We want to find, among 15 crystals of space group I-42m, a crystal with a Debye temperature of 688.7 K, allowing 10.0 K either way. The Debye temperature is calculated for one candidate after another with PET-MAD-S 1.6 in UPET 0.3.1.

Here is the volume per atom for each candidate, as found in earlier calculations.

| candidate | volume per atom (Å³) |
|---|---|
| Al4Bi2SbP | 28.18 |
| Ca2InAgSe4 | 31.61 |
| HfBeAg2S4 | 21.17 |
| In4GeSb2Se | 32.17 |
| Zn2AlAgS4 | 20.41 |
| Cu2AgSbSe4 | 24.18 |
| Mg2ZnCdS4 | 22.45 |
| LiMg2GaS4 | 21.47 |
| Mg4TeSe2S | 27.03 |
| Ba4H3Cl4F | 23.30 |
| Cu2HgSiS4 | 19.20 |
| Si7Ge | 20.46 |
| BeAg2SnS4 | 21.15 |
| Ga4GeSb2Se | 26.39 |
| Si7C | 17.13 |

Earlier results for crystals of space group I-42m show that those with a larger volume per atom mostly have a lower Debye temperature. We can use this to guide our choice. We start with Ga4GeSb2Se. The calculation gives 262.1 K. To bring the value up toward the target, we try Si7C, with a smaller volume per atom of 17.13 Å³. The result is 683.3 K. This lies within the tolerance, so the search ends with this crystal.